Calculations with LDA in VASP were used to determine at which thickness of a film with (001) faces the ionisation energy of TiO2 (rutile) comes to 6.29 eV, within 0.04 eV. Runs are available at 5.8, 8.8, 11.7 and 14.6 Å and at no other settings, which means the setting in question can only be one of these.

Starting at 11.7 Å, the calculation gives 6.44 eV. As the result is too high and the direction of change is not yet known, the next run is placed at 8.8 Å, which yields 6.66 eV. That step led in the wrong direction, and a run on the opposite side, at 14.6 Å, yields 6.32 eV. This satisfies the tolerance, and the search is complete.